Target: a change in volume per atom of -0.33 %, within 0.07 %. Candidates: 8 beryllium-doped crystals. Method: r2SCAN+D3(BJ)-ATM in the unnamed code, one candidate at a time. Earlier calculations give the distance to the site's neighbours of every candidate. The values are listed below.

```
candidate  crystal structure                      defect  mean distance to neighbours (Å)
Cu2ZnSnS4                I-4  Be-doped, cell of 32 atoms                            2.135
ZnS                 wurtzite  Be-doped, cell of 36 atoms                            2.149
ZnTe             zinc blende  Be-doped, cell of 32 atoms                            2.475
MgSiP2                 I-42d  Be-doped, cell of 40 atoms                            2.276
Ga2O3                   C2/m  Be-doped, cell of 40 atoms                            1.682
InCuSe2                I-42d  Be-doped, cell of 32 atoms                            2.259
BSb              zinc blende  Be-doped, cell of 32 atoms                            2.330
LiZrAlPd               F-43m  Be-doped, cell of 32 atoms                            2.678
```

Among beryllium-doped crystals, a larger distance to the site's neighbours mostly goes with a larger change in volume per atom. Earlier results show this, and the search uses it.

First candidate: Be-doped ZnTe. Result: -1.41 %. Too low. We pick a candidate with a larger distance to the site's neighbours, Be-doped LiZrAlPd (2.678 Å). The result is -0.32 %. This is the one that was looked for. The search stops after two runs.